Picking one of the films with (010) faces that contain arsenic by its ionisation energy

Which of these 9 films with (010) faces that contain arsenic has an ionisation energy of 4.99 eV, within 0.02 eV? To answer that, the candidates were calculated one at a time with PBEsol in SIESTA 5.4.2. The table below lists the band gap for each candidate, as known from earlier calculations.

| candidate | crystal structure | film | band gap (eV) |
|---|---|---|---|
| Al3InAs4(010) | Cm | 8.2 Å | 1.615 |
| Ga2In3As2P3(010) | Imm2 | 8.2 Å | 0.885 |
| Ga3InSbAs3(010) | Cm | 6.3 Å | 0.199 |
| Al2GaAsP2(010) | Imm2 | 11.7 Å | 0.949 |
| AlAsN2O(010) | Cc | 5.8 Å | 1.734 |
| CoAs2(010) | P2_1/c | 11.6 Å | 0.146 |
| Ga3AsP2(010) | Imm2 | 17.5 Å | 0.843 |
| Ga3As2P(010) | Imm2 | 11.8 Å | 0.973 |
| AlGa4SbAs4(010) | Cm | 8.1 Å | 0.937 |

For films with (010) faces that contain arsenic, earlier results suggest a trend: the band gap and the ionisation energy tend to rise together, so those with a larger band gap mostly have a higher ionisation energy. This guides which one to pick.

Starting with Al3InAs4(010), the calculated ionisation energy is 5.32 eV. The value is too high. Going to a smaller band gap leads to Ga3As2P(010) at 0.973 eV, which gives 4.98 eV. This is close enough to the target of 4.99 eV, so the search ends here, after two runs.